Setting the biaxial strain in the (001) plane to reach a target strain normal to the plane in GeSn2C (P-4m2)

At which biaxial strain in the (001) plane does the strain normal to the plane of GeSn2C (P-4m2) come to 0.71 %, within 0.20 %? We answered this with r2SCAN calculations in GPAW 26.7.0. Only -2, -1, +1 and +2 % are available as settings for the runs.

The run at +1 % gives −0.84 %.

The current result is too low. Because a crystal that is stretched in a plane usually gets thinner across it, the search moved to −2 %, which gave 1.74 %.

From a straight line through the last two results, the target lies at about −0.8 %. At −1 %, the closest setting, the value is 0.84 %.

The search stops here, since the result matches 0.71 % within the tolerance.

The following table gives every run, in the order in which it was carried out.

```
strain (%)  normal strain (%)
1                       −0.84
−2                       1.74
−1                       0.84
```